# Adjusting biaxial strain in the (0001) plane to reach a target mean nearest-neighbour distance for Al2AsP (P3m1)

We sought the biaxial strain in the (0001) plane at which the mean nearest-neighbour distance of Al2AsP (P3m1) reaches 2.415 Å, within 0.001 Å, using PBE calculations in GPAW. Runs are available at 0, +1, +2 and +3 % and at no other settings.

The initial setting of +3 % results in 2.440 Å. Because stretching a crystal usually moves its atoms apart, a result that is too high points towards +2 %. The calculation at that setting gives 2.432 Å. The last two values, joined by a straight line, point to about -0.1 %. Since 0 % is the closest available setting, it was used next and gives 2.414 Å. As this falls within the tolerance, the search stops, having taken three runs in total.